My aim was to find the share of P replaced by As for which the band gap of B2PN (R3m) comes to 0.698 eV with an accuracy of 0.070 eV. I did this with GFN1-xTB in tblite. My calculations are limited to the settings 0, 25, 50 and 75 %.

The first calculation was at 50 %, and the result was 0.548 eV. The first result was too low. To see which direction would bring it up, I also calculated at 0 % and got 1.303 eV. One of the runs at 0 % and 50 % was above the target and the other below, so I chose 25 % between them and got 0.887 eV. I found no setting that works. The neighbouring settings 25 % and 50 % give results on either side of 0.698 eV, yet both are outside the tolerance. Of the two, 50 % comes closest with 0.548 eV, and a linear estimate puts the target at about 39 %.